## Selecting from crystals of three elements by minimum direct gap

Calculations with OFR2 in VASP, one candidate at a time, look for a minimum direct gap of 1.79 eV within 0.10 eV among 11 crystals of three elements. Before these calculations, all structures were relaxed with HSE06.

Known mean atomic mass of each candidate:

| candidate | mean atomic mass (u) |
|---|---|
| LuVO4 (I4_1/amd) | 48.32 |
| GaCuS2 (I-42d) | 49.35 |
| MgZnSe2 (I-42d) | 61.91 |
| Ta2ZnO6 (P4_2/mnm) | 58.14 |
| CsIBr2 (R-3m) | 104.90 |
| SrSnO3 (Pnma) | 50.87 |
| YTaO4 (C2/c) | 55.64 |
| Ca2Ge3O8 (C2/m) | 32.77 |
| NbAlO4 (C2/m) | 30.65 |
| Bi2SeO2 (I4/mmm) | 105.79 |
| Bi2SO2 (Pnnm) | 96.40 |

For crystals of three elements, earlier results link a higher mean atomic mass mostly to a smaller minimum direct gap. The choice of candidates follows this. The first candidate, GaCuS2, gives 0.90 eV. Since the result falls short, the next pick has a lower mean atomic mass: NbAlO4 at 30.65 u, yielding 3.96 eV. Linear estimate for mean atomic mass: about 43.91 u. Next LuVO4, the nearest remaining at 48.32 u: 3.10 eV. No match found. The wanted crystal should have a mean atomic mass from 48.32 u to 49.35 u, and none of the remaining candidates lies there. The nearest result was that of GaCuS2, 0.90 eV.